The task is to find the strain along [001] under uniaxial stress that brings the uniaxial stress of Ba2AgSbO6 (I4/m) to −1.0 GPa, within 0.2 GPa. Each run is a calculation with HSE06 in the unnamed code. The allowed settings are -2.4, -1.2, +1.2 and +2.4 %, and no others.

The first run is at −2.4 %. It gives −2.2 GPa. We have a value that is too low. It is known that more stretching needs more tensile stress. That points the search toward +1.2 %. With +1.2 % we obtain 1.0 GPa.

A linear estimate from the last two runs gives about −1.0 %. The nearest setting we can use is −1.2 %. There the value is −1.0 GPa. That is close enough to −1.0 GPa. No further run is needed.